For TiSnPb2O6 (P4mm), we look for the strain along [110] under uniaxial stress at which the volume per atom equals 14.189 Å³ within a tolerance of 0.020 Å³. The answer is found by running rVV10 calculations in VASP 6.6.1 at several settings. The settings available for runs are -2, -1, 0, +1 and +2 %, and each run uses exactly one of them.

The search begins at 0 %, where the result is 14.477 Å³. The value is above the target. Since one run alone does not tell in which direction to go, a second one follows at +2 %, giving 14.179 Å³. The result falls within the tolerance around the target 14.189 Å³, which ended the search after two runs.